I look for an effective electron mass of 0.15 mₑ, within 0.02 mₑ, among 16 crystals that contain aluminium. The calculations are done with PBE in GPAW 26.7.0, one crystal at a time.

The table below lists the minimum direct gap of every candidate, taken from earlier calculations.

```
candidate            minimum direct gap (eV)
YAl3O6 (C2/m)                           4.50
Sc3AlO6 (R3)                            4.46
Al2GaInS6 (R3)                          1.46
AlP (wurtzite)                          2.34
Al2InAs3 (I-4m2)                        0.85
Al4SiGeS10 (Pmn2_1)                     2.06
ScAlBi2O6 (R3)                          3.02
LaAl2BiO6 (P4/mmm)                      3.12
Al2TlP3 (I-4m2)                         1.07
AlIn5P6 (P3m1)                          0.77
LuAl2GaS6 (R3)                          1.79
Al2CuAuO4 (P-6m2)                       2.08
Al3Ga2Sb3As2 (Cm)                       0.39
Al4GaAs5 (Imm2)                         1.38
RbAlSiO4 (P6_3)                         4.61
LaAlPbO4 (I4mm)                         2.36
```

Within crystals that contain aluminium, earlier results point to a trend: the minimum direct gap and the effective electron mass mostly increase together. I choose the next candidate with this in mind. I start with Al4SiGeS10, whose effective electron mass comes out at 0.40 mₑ. That is too high, so I turn to a crystal with a smaller minimum direct gap: Al2GaInS6, at 1.46 eV. It gives 0.14 mₑ. This is close enough to the target of 0.15 mₑ, so I stop here with this crystal after two runs.